Target for this search: a lattice parameter c of 4.46 Å for Cu2P2O7 (C2/m), within 0.01 Å, set by choosing the pressure. The runs are done with PBEsol in VASP 6.6.1. We can run the calculations at 0, 3, 6 and 12 GPa, and at no other settings.

At 0 GPa, the first result is 4.59 Å. The value so far is too high. Because pressure usually shortens the lattice parameters, the next run uses 3 GPa, which gives 4.52 Å. Following a linear estimate from the last two results, the target lies near 5.6 GPa, so the next run is at 6 GPa. It gives 4.47 Å. That is close enough to 4.46 Å, and the search stops after three runs.

In the table that follows, each run described so far is listed in the order in which it was made.

```
pressure (GPa),c (Å)
0,4.59
3,4.52
6,4.47
```